One candidate at a time, MACE-MPA-0 runs in MACE look for a crystal among 12 crystals that contain zirconium with a transverse speed of sound of 3.869 km/s, within 0.090 km/s. The table lists the volume per atom of each candidate, as known from earlier calculations.

```
candidate	structure	volume per atom (Å³)
ZrHfNb2N4	P3m1	11.3
ZrRh	CsCl type	18.0
ZrTiCN	P4/mmm	11.3
ZrVAl6	P4/mmm	15.9
Zr2HfN3	Pmmn	12.0
Ba4ZrHfTi2O12	I4/mmm	14.2
ZrTaN2	P-3m1	11.6
Zr2HfMoC2N2	Pm	12.3
Zr2V2SeS7	Cm	21.3
CaZr2PbO6	Cmmm	14.2
ZrPtGe2	Pmma	17.7
ZrHfO4	R-3m	11.2
```

Earlier results for crystals that contain zirconium show that a larger volume per atom mostly goes with a lower transverse speed of sound, which guides the choice. The first candidate, Zr2V2SeS7, gives 2.304 km/s. To go up, the next choice is ZrVAl6, whose volume per atom of 15.9 Å³ is smaller. It gives 3.792 km/s. This crystal is the one the search was looking for.